# Tuning the lattice parameter a of NiHg4 (Im-3m) by pressure

Aim: the pressure that brings the lattice parameter a of NiHg4 (Im-3m) to 6.031 Å, within 0.007 Å. Method: PET-OMat-S in UPET. I can run the calculations only at the following settings: 0, 1.5, 3, 4.5 and 6 GPa.

Run 1 is at 0 GPa. It gives 6.192 Å. The last run left the value too high. Given that pressure usually shortens the lattice parameters, the next setting should be 3 GPa. With it I get 6.086 Å. A straight line through the last two runs reaches the target at about 4.6 GPa. The nearest available setting is 4.5 GPa, which gives 6.046 Å. The last step went the right way, but not far enough. I go on to 6 GPa and obtain 6.009 Å. Between 4.5 GPa and 6 GPa there is no further setting to try, and the target of 6.031 Å falls between their results. Neither is within the tolerance. Closest: 4.5 GPa, giving 6.046 Å. Linear estimate for the target: about 5.1 GPa.